Using VASP with PBEsol, we search for the biaxial strain in the (0001) plane at which the mean nearest-neighbour distance of ZnS (P6_3mc) equals 2.297 Å, allowing 0.001 Å. Runs can be performed at -2, -1, 0, +1 and +2 %, but not at any intermediate setting.

We start at 0 %, which gives 2.320 Å. So far the value is too high. We know that stretching a crystal usually moves its atoms apart, so the search continues with -1 % and obtains 2.308 Å.

A straight line through the last two runs reaches the target at about -1.9 %. The nearest available setting, -2 %, gives 2.297 Å. This is within the tolerance, so the search ends here after three runs.